Target: a minimum direct gap of 1.6 eV, within 0.1 eV. Candidates: 10 crystals that contain germanium. Method: r2SCAN in VASP, one candidate per run. Earlier calculations give the formation energy of each candidate:

```
candidate,formation energy (eV/atom)
KBaGeO3F (P-6m2),-2.361
Y4HfGe3O14 (R-3m),-3.165
CdGe2SnO7 (C2),-1.766
Si5Ge2SnC4 (R3),0.241
Si9Ge7 (P3m1),0.028
ZnGeP2 (I-42d),-0.286
TiPdGe (half-Heusler),-0.682
SiGe2 (C2/m),0.009
ZnGe3O7 (C2),-1.770
SiGeN2O (Cc),-1.282
```

Among crystals that contain germanium, earlier results link a higher formation energy to a smaller minimum direct gap in most cases. The search uses this.

1. The search starts with Si5Ge2SnC4, which gives 1.0 eV.
2. The value falls short of the target, which points to a lower formation energy. ZnGeP2, with -0.286 eV/atom, gives 1.6 eV.

The search ends here. This crystal meets the target of 1.6 eV.